PBEsol calculations in VASP are used to find the share of Ge replaced by C at which the mean nearest-neighbour distance of SiGe (wurtzite) equals 1.867 Å to within 0.030 Å. Runs are available at 0, 25, 50, 75 and 100 % and at no other settings.

We begin at 75 % and obtain 1.955 Å. The result is too high, but a single run says nothing about which way to go. A second run at 25 % gives 2.155 Å.

The linear estimate from the last two runs is about 97 %. The nearest setting we can use is 100 %, and it gives 1.884 Å. That meets the target: at 100 % the result is 1.884 Å, found after three runs.